We search 8 crystals of space group I-42m for a band gap of 0.69 eV, within 0.10 eV, calculating one candidate at a time with PBEsol in VASP. The candidates and their known mean atomic masses are as follows.

```
candidate    mean atomic mass (u)
GaAl3N4                      25.8
Ag3AsS4                      65.8
Cs6ZnCuCl10                  71.2
In4CN2O                      64.4
TiCdCu2S4                    52.0
BaNa2SiSe4                   65.9
Cs3NbO8                      51.6
ZnCu2PbTe4                  113.8
```

For crystals of space group I-42m, previous calculations show a trend: as the mean atomic mass rises, the band gap mostly falls. A higher mean atomic mass therefore suggests a smaller band gap.

Starting with GaAl3N4, we obtain a band gap of 3.27 eV.

The last value is too high. A higher mean atomic mass points to Cs6ZnCuCl10, at 71.2 u, which gives 0.00 eV.

Based on a straight line through the last two values, the target lies at a mean atomic mass of approximately 61.6 u. The closest candidate not yet calculated is In4CN2O, at 64.4 u, and its result is 0.00 eV.

The last value is too low. A lower mean atomic mass points to TiCdCu2S4, at 52.0 u, which gives 0.68 eV.

The search stops here, since this crystal meets the requirement. It took four runs.